## Screening films with (100) faces for a target ionisation energy

Among 8 films with (100) faces, we look for one whose ionisation energy is 9.6 eV, give or take 0.1 eV, using HISS in the unnamed code to calculate one candidate after another. The atomic positions and cell shapes were taken from r2SCAN relaxations done beforehand. Each candidate's band gap has been calculated before. The values are as follows.

<table>
<tr><th>candidate</th><th>crystal structure</th><th>film</th><th>band gap (eV)</th></tr>
<tr><td>BaSrCa2Sb2O(100)</td><td>I4mm</td><td>4.8 Å</td><td>1.185</td></tr>
<tr><td>Ag2S3(100)</td><td>Fdd2</td><td>6.0 Å</td><td>2.178</td></tr>
<tr><td>Mg4NiO5(100)</td><td>C2/m</td><td>12.8 Å</td><td>0.985</td></tr>
<tr><td>CaPdBN(100)</td><td>P4/nmm</td><td>13.1 Å</td><td>0.379</td></tr>
<tr><td>RhP2(100)</td><td>P2_1/c</td><td>10.6 Å</td><td>0.395</td></tr>
<tr><td>MgNb2S4(100)</td><td>Pnnm</td><td>5.7 Å</td><td>0.796</td></tr>
<tr><td>V2O5(100)</td><td>Pmmn</td><td>7.1 Å</td><td>4.178</td></tr>
<tr><td>FeAsSe(100)</td><td>P2_1/c</td><td>10.7 Å</td><td>1.384</td></tr>
</table>

Among films with (100) faces, a larger band gap has mostly gone with a higher ionisation energy in earlier results, and the search uses this to pick candidates.

The first candidate is RhP2(100), with an ionisation energy of 5.8 eV. The result is too low. Aiming higher, we pick a candidate with a larger band gap, namely Ag2S3(100) with 2.178 eV, and obtain 6.6 eV. The result lies below the target. We move to a crystal with a larger band gap, V2O5(100) (4.178 eV), and get 9.5 eV. This is the crystal the search was looking for, found after three runs.